Pressure required for a target volume per atom in SrLi2Ta2S7 (I4/mmm)

Search over pressure for SrLi2Ta2S7 (I4/mmm). Goal: volume per atom 18.11 Å³ ± 0.10 Å³. Each run uses PBE in the unnamed plane-wave code. The available settings are limited to 0, 2, 4 and 8 GPa.

The search begins at 4 GPa, with a result of 19.09 Å³.

The result so far is too high, and pressure lowers the volume per atom. This points to 8 GPa, which gives 18.09 Å³.

The target is 18.11 Å³, and this result is within tolerance. The search ends after two runs.